The aim was a density of 3.445 g/cm³ for Al4Se3S (P3m1), to within 0.006 g/cm³, by adjusting the biaxial strain in the (0001) plane. The calculations used PBEsol+D3(BJ) in SIESTA. It should be said that the calculations are restricted to -0.8, 0, +0.8 and +1.6 %.

At 0 %, the calculation gives 3.406 g/cm³. Because stretching a crystal usually lowers its density, and the current value is too low, the appropriate next step is -0.8 %. The run there gives 3.445 g/cm³. The result is within the tolerance, which ends the search after two runs.